I wanted to find the biaxial strain in the (001) plane at which CoNiSb6 (C2/m) has a density of 7.282 g/cm³, give or take 0.020 g/cm³, and used PET-OMat-S in UPET 0.3.1 to get there. My runs are limited to -2, -1, 0, +1 and +2 %, with nothing in between.

I started at +2 % and got 7.107 g/cm³. At this point the value is too low. Since stretching a crystal usually lowers its density, I moved to +1 %, which gave 7.198 g/cm³. Linearly, the last two runs point to about +0.1 %. I used 0 %, the nearest available setting, which comes out at 7.290 g/cm³. That is within the tolerance, so I stopped there.

Here are all the runs I just described, in the order I made them:

```
strain (%)  density (g/cm³)
2                     7.107
1                     7.198
0                     7.290
```